### Screening crystals that contain cadmium for a target longitudinal speed of sound

The task is to find which of 12 crystals that contain cadmium has a longitudinal speed of sound of 2.9 km/s, within 0.1 km/s. The longitudinal speed of sound is calculated for one candidate at a time with MACE-MPA-0 in MACE. The volume per atom of each candidate is known from earlier calculations and is listed below.

| candidate | volume per atom (Å³) |
|---|---|
| LiCdH2 (P4/mmm) | 12.242 |
| LaCdPO (R-3m) | 20.392 |
| HfCd2Cu4SnS8 (Amm2) | 21.723 |
| CdHgTeSe (P3m1) | 33.625 |
| ZnCd4O5 (I4/m) | 12.908 |
| Cd3Se2S (I-4m2) | 28.863 |
| ZnCdSeS (Pmm2) | 24.842 |
| MgCdSi2P4 (I-4) | 21.552 |
| CdSiTeC (P3m1) | 22.341 |
| ZnCd2Hg3Te6 (P1) | 35.584 |
| GaCd2Ni3 (P4/mmm) | 14.372 |
| Zn2CdTeS2 (Imm2) | 24.946 |

Earlier results for crystals that contain cadmium show that those with a larger volume per atom mostly have a lower longitudinal speed of sound. This guides the choice of candidates.

1. The first candidate is ZnCd4O5, with a calculated longitudinal speed of sound of 5.0 km/s.
2. With the value too high, the next choice is Cd3Se2S, whose volume per atom of 28.863 Å³ is larger. The calculation gives 3.4 km/s.
3. A linear estimate from the last two results puts the target near a volume per atom of 33.849 Å³. The nearest remaining candidate is CdHgTeSe (33.625 Å³), which yields 2.9 km/s.

With this result the target of 2.9 km/s is met within the tolerance, and the search among the crystals ends here.